For Ti4CN (I-4m2), the aim was to find the biaxial strain in the (001) plane at which the in-plane stress came to -3.108 GPa, to within 0.300 GPa. This was done by calculations with GFN1-xTB, using tblite. No settings other than -1, -0.5, +0.5 and +1 % could be used for the runs.

The first run, at -0.5 %, gave -1.502 GPa.

The value obtained so far was too high. Since more stretching needs more tensile stress, the next run used -1 %, which gave -3.102 GPa.

The result was therefore close enough to the target of -3.108 GPa, and no further runs were made.